# Searching crystals of space group I-4 for a target band gap

Among 10 crystals of space group I-4, we looked for a band gap of 3.327 eV, within 0.100 eV. The band gap was computed with LAK in VASP 6.6.1 for one candidate at a time.

We list below the volume per atom of each candidate. The values come from earlier calculations.

| candidate | volume per atom (Å³) |
|---|---|
| BeSeO4 | 12.854 |
| AlGaCdSe4 | 27.212 |
| BaSrW2O8 | 16.131 |
| Ga2CdSe4 | 27.426 |
| BeTeO4 | 14.880 |
| LiAgB2S4 | 15.982 |
| SnSiO4 | 17.871 |
| BeSO4 | 11.484 |
| SiGeO4 | 15.412 |
| LiLaMo2O8 | 13.682 |

Among crystals of space group I-4, a larger volume per atom mostly goes with a smaller band gap, according to earlier results. This trend guided the search.

1. Ga2CdSe4 was calculated first. It gives 2.109 eV.
2. The value is too low. The next candidate, SnSiO4, has a smaller volume per atom of 17.871 Å³ and gives 3.944 eV.
3. The result exceeds the target. AlGaCdSe4, with its larger volume per atom of 27.212 Å³, gives 2.370 eV.

The search ends here with no result. The volume per atom sought lies between 17.871 Å³ and 27.212 Å³, as follows from the computed values and the search rule. None of the uncomputed candidates falls in this window. The closest result remains that of SnSiO4, at 3.944 eV, against a target of 3.327 eV.